**Finding the biaxial strain in the (001) plane at which NiPtGe2 (Pmn2_1) reaches a target in-plane stress**

At what biaxial strain in the (001) plane is the in-plane stress of NiPtGe2 (Pmn2_1) 0.786 GPa, to within 0.200 GPa? We find out with WC calculations in SIESTA. Runs are possible only at -1, -0.5, +0.5 and +1 %.

The first try uses +1 % and yields 1.929 GPa. Because more stretching needs more tensile stress, a value that is too high calls for a step toward +0.5 %. That run yields 0.907 GPa. This lies within the tolerance, so the search ends after two runs.